**Search over volume per atom for a target pressure in Hf (diamond)**

Task: find the volume per atom at which the pressure of Hf (diamond) reaches -3.4 GPa, within 0.4 GPa. Calculations use LDA in VASP. The search is confined to 26.544, 27.75, 28.956, 30.124, 31.369 and 33.782 Å³, since runs are possible at these settings only.

The first run, at 26.544 Å³, gives 4.7 GPa. The result so far is too high, and a smaller volume means a higher pressure. On that basis the search continues with 27.75 Å³, which returns 2.7 GPa. The last two runs, joined by a straight line, point to roughly 31.4 Å³. Run at 31.369 Å³: -1.4 GPa. A straight line through the last two runs reaches the target at about 33.1 Å³. The nearest available setting, 33.782 Å³, gives -3.2 GPa. The search ends here, since the result is close enough to the target. Total: four runs.